Here we search for one setting. What pressure brings the lattice parameter c of RuO4 (C2/c) to 7.67 Å? We accept any result within 0.03 Å. The runs use VASP 6.6.1 with r2SCAN+rVV10. We can only run the calculation at a fixed set of settings. These are 0, 2, 4, 6 and 8 GPa.

We begin with a run at 0 GPa. It returns 8.20 Å.

So far the value is too high. Since pressure usually shortens the lattice parameters, the search moves to 4 GPa. That run gives 7.86 Å.

Fit a straight line to the last two points. The target falls at roughly 6.2 GPa. So we run at 6 GPa, the nearest setting. We get 7.75 Å.

A linear estimate from the last two runs puts the target near 7.5 GPa. We take the closest setting we have, 8 GPa. The result is 7.67 Å.

That meets the tolerance. No further runs are needed.

Here is the full list of runs. The order is the order of calculation.

```
pressure (GPa)	c (Å)
0	8.20
4	7.86
6	7.75
8	7.67
```